## Screening of crystals with the Heusler structure that contain platinum by minimum optical phonon frequency

Calculations with PBE in VASP were performed for one candidate at a time, in order to identify among 12 crystals with the Heusler structure that contain platinum one whose minimum optical phonon frequency is 41 cm⁻¹, within 4 cm⁻¹.

Earlier calculations have provided the mean nearest-neighbour distance for each candidate. These values are given below.

```json
[
  {"candidate": "Sc2ZnPt", "mean nearest-neighbour distance (Å)": 2.875},
  {"candidate": "TiHgPt2", "mean nearest-neighbour distance (Å)": 2.807},
  {"candidate": "LiGa2Pt", "mean nearest-neighbour distance (Å)": 2.676},
  {"candidate": "MnGaPt2", "mean nearest-neighbour distance (Å)": 2.694},
  {"candidate": "LiSc2Pt", "mean nearest-neighbour distance (Å)": 2.862},
  {"candidate": "TiAl2Pt", "mean nearest-neighbour distance (Å)": 2.702},
  {"candidate": "Ti2NbPt", "mean nearest-neighbour distance (Å)": 2.752},
  {"candidate": "FeCo2Pt", "mean nearest-neighbour distance (Å)": 2.543},
  {"candidate": "TiZn2Pt", "mean nearest-neighbour distance (Å)": 2.675},
  {"candidate": "Sc2GaPt", "mean nearest-neighbour distance (Å)": 2.889},
  {"candidate": "Sc2PdPt", "mean nearest-neighbour distance (Å)": 2.864},
  {"candidate": "TaPtRu2", "mean nearest-neighbour distance (Å)": 2.716}
]
```

Earlier results for crystals with the Heusler structure that contain platinum show that those with a larger mean nearest-neighbour distance mostly have a lower minimum optical phonon frequency. This relation was used to guide the choice of candidates.

A value of 109 cm⁻¹ was obtained for the first candidate, TiZn2Pt. A crystal with a larger mean nearest-neighbour distance was needed after this high value, and LiSc2Pt, at 2.862 Å, was calculated, giving 134 cm⁻¹. The calculation for LiSc2Pt contradicted the rule of thumb by moving away from the target. Other factors besides the mean nearest-neighbour distance are therefore involved, and the search was continued. As the value exceeded the target, Sc2GaPt, whose mean nearest-neighbour distance is larger at 2.889 Å, was calculated next and gave 42 cm⁻¹. This crystal is thus the one that was looked for, and no further candidates were calculated.